**Which strain along [010] under uniaxial stress gives TaCoIrRu (Pmmm) the Fermi velocity we want?**

At which strain along [010] under uniaxial stress does the Fermi velocity of TaCoIrRu (Pmmm) reach 3.71 ×10⁵ m/s, to within 0.01 ×10⁵ m/s? Calculations with PBE in VASP can answer that. Runs are possible at 0, +1.2, +2.4 and +3.6 %, and at no other settings.

To begin with, a calculation at 0 % yields 3.86 ×10⁵ m/s. With the first run at a limit of the range and its value too high, the remaining candidates all lie on one side. Trying +1.2 % next gives 3.80 ×10⁵ m/s. Heading the right way but not yet there, the next calculation goes on to +2.4 %. It returns 3.76 ×10⁵ m/s. By a linear estimate from the last two runs, the target lies near +3.9 %. The run at +3.6 %, the nearest setting available, gives 3.71 ×10⁵ m/s. This lands close enough to the target of 3.71 ×10⁵ m/s, and the search stops there.